We need the pressure that brings the lattice parameter c of MgSnO2 (P4mm) to 4.15 Å, within 0.04 Å. Runs are made with r2SCAN+D3(BJ) in VASP. We can run at 0, 2, 4, 6 and 8 GPa and at no other setting.

Run 1 at 0 GPa gives 4.74 Å.

The last result was too high. The next step follows because pressure usually shortens the lattice parameters. It is 4 GPa, which gives 4.27 Å.

The step was too small. Going further, to 6 GPa, gives 4.14 Å.

That meets the target of 4.15 Å within the tolerance. No further runs are needed.

Interpolated estimate for exactly 4.15 Å: about 5.85 GPa.